**MoH3F3 (R3m): finding the pressure that gives a target band gap**

The question addressed by these r2SCAN+D3(BJ) calculations in VASP is at which pressure the band gap of MoH3F3 (R3m) equals 3.137 eV, within a tolerance of 0.010 eV. Runs can be performed at 0, 4, 8 and 12 GPa, and at no settings in between.

Starting from 0 GPa, the first result is 2.875 eV. The opening run sat at one end of the available settings, and the value it produced was too low. The remaining candidates all lie on one side, so 4 GPa comes next. Its result is 2.990 eV. From the last two runs, a linear estimate puts the target at about 9.1 GPa. The closest setting available is 8 GPa, and there the result is 3.072 eV. A straight line through the last two runs reaches the target at about 11.2 GPa. The nearest available setting is 12 GPa, which gives 3.138 eV. That value is close enough to the target of 3.137 eV, and no further runs are needed.